# Screening crystals that contain nitrogen for a target band gap

Which of 10 crystals that contain nitrogen has a band gap of 3.7 eV, within 0.1 eV? The band gap is calculated with vdW-DF-C09 in SIESTA, one candidate at a time. The calculations use structures relaxed previously with rVV10. The mean atomic mass of each candidate is already known:

```json
[
  {"candidate": "B2AsN (C2/m)", "mean atomic mass (u)": 27.6},
  {"candidate": "AlB5N6 (P-62m)", "mean atomic mass (u)": 13.8},
  {"candidate": "B2AsN (P-3m1)", "mean atomic mass (u)": 27.6},
  {"candidate": "Al2BN3 (Amm2)", "mean atomic mass (u)": 17.8},
  {"candidate": "BN (P-6m2)", "mean atomic mass (u)": 12.4},
  {"candidate": "AlN (P-6m2)", "mean atomic mass (u)": 20.5},
  {"candidate": "B2PN (P-3m1)", "mean atomic mass (u)": 16.7},
  {"candidate": "B2SbN (P-3m1)", "mean atomic mass (u)": 39.3},
  {"candidate": "Al5BN6 (P-62m)", "mean atomic mass (u)": 19.1},
  {"candidate": "BN (P6_3/mmc)", "mean atomic mass (u)": 12.4}
]
```

Earlier results for crystals that contain nitrogen show that those with a higher mean atomic mass mostly have a smaller band gap. This guides the choice of candidates.

1. First run: B2PN, giving 0.0 eV.
2. The result is below the target. We move to a lower mean atomic mass and take BN (P-6m2) (12.4 u), which gives 4.2 eV.
3. The result is above the target. We move to a higher mean atomic mass and take AlB5N6 (13.8 u), which gives 3.7 eV.

That is the crystal sought. Search complete after three runs.